The question here is which of 10 crystals that contain ruthenium has a density of states near the Fermi level of 0.67 states/eV per atom to within 0.03 states/eV per atom. We calculate the density of states near the Fermi level candidate by candidate with rSCAN, using GPAW 26.7.0. The geometries used throughout were relaxed beforehand with r2SCAN, a different method from the one used for the properties. Below, the candidates are listed together with their known mean atomic mass.

| candidate | structure | mean atomic mass (u) |
|---|---|---|
| IrRu5 | R32 | 116.26 |
| HfNiRu2Si4 | Pm | 68.96 |
| VRu3 | Cu3Au type | 88.54 |
| Al4Ni3Ru | P4/mmm | 48.13 |
| NbRu | P4/mmm | 96.99 |
| Al3RhRu2 | P4/mmm | 64.33 |
| Pd3Ru | Cu3Au type | 105.08 |
| Al3CuRu2 | P4/mmm | 57.77 |
| RuAs | Pnma | 88.00 |
| Al5Ni3CuRu | P4mm | 47.56 |

For crystals that contain ruthenium, earlier results indicate that the density of states near the Fermi level is mostly higher where the mean atomic mass is higher. We rely on this when choosing candidates.

The first candidate is Al3CuRu2, with a density of states near the Fermi level of 0.31 states/eV per atom.

To bring the result up, we pick a crystal with a higher mean atomic mass, namely HfNiRu2Si4 (68.96 u), and obtain 0.30 states/eV per atom.

The result for HfNiRu2Si4 moved away from the target, against the rule of thumb, so the mean atomic mass is not all that matters here. We continue the search. Being below the target, this calls for a candidate with a higher mean atomic mass. VRu3, at 88.54 u, gives 1.13 states/eV per atom.

Being above the target, this calls for a candidate with a lower mean atomic mass. RuAs, at 88.00 u, gives 0.68 states/eV per atom.

This is within the tolerance of the target value, so this crystal is the one we were looking for, found after four runs.